# CaPb3 (Cu3Au type): transverse speed of sound against share of Pb replaced by Sn

At what share of Pb replaced by Sn does the transverse speed of sound of CaPb3 (Cu3Au type) reach 1.688 km/s, within 0.030 km/s? To be settled by PBEsol calculations in VASP 6.6.1. We are restricted to 0, 33.3, 66.7 and 100 %. Any other setting cannot be run.

First run at 0 %: 1.407 km/s. A value below the target at the end of the range leaves only one direction open. The run with 66.7 % comes next and gives 1.707 km/s. That meets the target of 1.688 km/s within tolerance. No further runs needed.